Searching crystals that contain bismuth for a given elastic constant C12

One of 9 crystals that contain bismuth is to be found whose elastic constant C12 is 129.55 GPa, to within 4.00 GPa. SevenNet-0 calculations in SevenNet treat one candidate at a time. Table: mean nearest-neighbour distance for each candidate, from earlier calculations.

```
candidate           mean nearest-neighbour distance (Å)
CuBiSe2 (R3m)                                      2.59
GaIn2BiO6 (R3)                                     2.10
Al3BiO6 (R3)                                       1.93
AlFeBi2O6 (R3)                                     2.01
In2Au3SnBi3 (P3m1)                                 2.94
GaIn2BiS6 (R3)                                     2.54
Nb3Bi (Pm-3n)                                      2.78
GaIn2BiSe6 (R3)                                    2.69
BaLiBi (P-62m)                                     3.34
```

For crystals that contain bismuth, a larger mean nearest-neighbour distance has mostly gone with a lower elastic constant C12 in earlier results, and the choice follows this. BaLiBi is calculated first and gives 23.23 GPa. The result is below the target. A smaller mean nearest-neighbour distance is needed, so AlFeBi2O6 (2.01 Å) comes next and gives 55.79 GPa. To raise the result, the next crystal has a smaller mean nearest-neighbour distance: Al3BiO6, 1.93 Å, giving 129.59 GPa. With this result the target 129.55 GPa is met, and this crystal is the answer.